For CaTl (CsCl type), we search for the share of Ca replaced by Hf that brings the lattice parameter a to 3.847 Å, accepting any result within 0.002 Å. All runs use r2SCAN in the unnamed plane-wave code. Runs are available at 0, 3.12, 6.25 and 12.5 % and at no other settings.

We begin at 6.25 % and obtain 3.835 Å. This is too low. With a single run we cannot tell which direction to move, so a second run is made at 12.5 %. It gives 3.816 Å. At 3.12 %, the available setting closest to the linear estimate of 2.3 % from the last two runs, the result is 3.847 Å. The result is close enough to the target of 3.847 Å, and no further runs are needed.